BiFeO3 (R3c): setting the lattice parameter a by pressure

Target: a lattice parameter a of 5.57 Å ± 0.01 Å for BiFeO3 (R3c), by adjusting the pressure. Calculations: r2SCAN, VASP. Only the settings 0, 2, 4 and 8 GPa are available for runs.

The first run, at 4 GPa, gives 5.53 Å. So far the result is too low. It is known that pressure usually shortens the lattice parameters, so 2 GPa is the next setting to try. It gives 5.55 Å.

From a linear estimate the target lies at about 0.0 GPa. Running at the nearest setting, 0 GPa, yields 5.57 Å. With this result inside the tolerance, the search is complete.